# A worked search: density across crystals of two elements

We have 12 crystals of two elements and want one whose density is 6.2 g/cm³, give or take 0.3 g/cm³. The density is calculated with the unnamed plane-wave code at the PBE level, one crystal at a time. For every candidate we already know the mean atomic mass, as shown in the following table.

```
candidate   structure  mean atomic mass (u)
In3As        P6_3/mmc                 104.8
Ru3As      Cu3Au type                  94.5
Be3H              P-3                   7.0
BiSe        rock salt                 144.0
Sc4Si           Pm-3m                  41.6
Rb2Re          P6/mmm                 119.0
ZnF2         fluorite                  34.5
Ni2Cu           P-6m2                  60.3
SbC2         P6_3/mmc                  48.6
NaSc            Fd-3m                  34.0
Ni3H2           P-3m1                  35.6
NiGe             Pmma                  65.7
```

Earlier results for crystals of two elements show that those with a higher mean atomic mass mostly have a higher density. We use this to guide our choice.

The search starts with Be3H, for which we obtain 1.6 g/cm³.

The result is below the target, so the next candidate should have a higher mean atomic mass. We choose NiGe, with 65.7 u, and get 8.2 g/cm³.

A linear estimate from the last two results suggests a mean atomic mass of about 47.9 u. Among those left, SbC2 is nearest at 48.6 u. Its result is 6.2 g/cm³.

That is close enough to the target of 6.2 g/cm³, so the search ends with this crystal.